# How the pressure can be chosen to give In2Ge2O7 (Fd-3m) a required lattice parameter a

Here the aim is to adjust the pressure until the lattice parameter a of In2Ge2O7 (Fd-3m) comes within 0.0040 Å of 9.6786 Å. Each run is a calculation with PBEsol in VASP. It should be kept in mind that runs are possible at 0, 2, 4 and 6 GPa and at no other settings.

The first run, at 0 GPa, gives 9.7659 Å. The value so far is too high. We know that pressure usually shortens the lattice parameters, so the next setting to try is 2 GPa. It gives 9.7359 Å. If we draw a straight line through the last two runs, it meets the target at roughly 5.8 GPa. We therefore take the nearest available setting, 6 GPa, and obtain 9.6799 Å. This is within the tolerance of the target, so the search ends here after three runs.